## A screen of crystals of space group P4/nmm for a chosen maximum atomic orbital moment

The question was which of 11 crystals of space group P4/nmm had a maximum atomic orbital moment of 0.014 μB, within 0.003 μB. We calculated the maximum atomic orbital moment one candidate at a time, with PBEsol+SOC in VASP 6.6.1. The crystal structures had been relaxed with PBEsol before these calculations. Earlier work had computed the maximum atomic spin moment for all candidates. The values follow.

<table>
<tr><th>candidate</th><th>max. spin moment of an atom (μB)</th></tr>
<tr><td>RbMnP</td><td>1.662</td></tr>
<tr><td>MnAlGe</td><td>1.793</td></tr>
<tr><td>Gd2BiN</td><td>6.776</td></tr>
<tr><td>RbMnBi</td><td>4.003</td></tr>
<tr><td>CsVSb</td><td>0.665</td></tr>
<tr><td>CsFeSb</td><td>2.221</td></tr>
<tr><td>CsMnSb</td><td>3.748</td></tr>
<tr><td>CoNi</td><td>1.600</td></tr>
<tr><td>RbMnSb</td><td>3.761</td></tr>
<tr><td>FeCoPtMo</td><td>2.610</td></tr>
<tr><td>LaMnPO</td><td>1.275</td></tr>
</table>

For crystals of space group P4/nmm, earlier data linked maximum atomic spin moment and maximum atomic orbital moment. A larger maximum atomic spin moment mostly came with a larger maximum atomic orbital moment. That guided which candidate we tried.

We started with Gd2BiN. It gave 0.051 μB.

The result was above the target. We chose RbMnBi, whose maximum atomic spin moment was smaller at 4.003 μB. It gave 0.087 μB.

RbMnBi moved the result away from the target, contrary to the rule. Other things besides maximum atomic spin moment mattered. The search went on. Since the value was too high, I went for CsVSb, with a smaller maximum atomic spin moment of 0.665 μB. It came out at 0.014 μB.

That result lay within the tolerance. This was the crystal looked for, found after three runs.